### Which of the crystals that contain fluorine meets a set band gap

Among 12 crystals that contain fluorine, we look for a band gap of 0.86 eV within 0.20 eV. Candidates are run one after another with WC in Elk. All crystal structures used here come from an earlier relaxation with PBEsol. Below, every candidate appears with its known mean atomic mass.

| candidate | structure | mean atomic mass (u) |
|---|---|---|
| LiF | rock salt | 13 |
| BaNaF3 | cubic perovskite | 43 |
| KF | rock salt | 29 |
| ZnPtF6 | R-3 | 47 |
| NaInF4 | R-3m | 36 |
| K2HF | P4/mmm | 25 |
| KMgF3 | cubic perovskite | 24 |
| BaLiF3 | cubic perovskite | 40 |
| CsPbF3 | cubic perovskite | 79 |
| HgF2 | fluorite | 80 |
| KZnF3 | cubic perovskite | 32 |
| CsSrF3 | cubic perovskite | 56 |

Guiding the search is a trend seen earlier in crystals that contain fluorine, whose members with a higher mean atomic mass mostly show a smaller band gap.

For KMgF3, the first candidate, the result is 7.20 eV. With the result too high, we turn to CsPbF3, which has a higher mean atomic mass (79 u). Result: 2.67 eV. The value lies above the target. Next is HgF2, whose mean atomic mass of 80 u is higher, and it gives 0.80 eV. That matches the target of 0.86 eV, and the search among crystals stops here.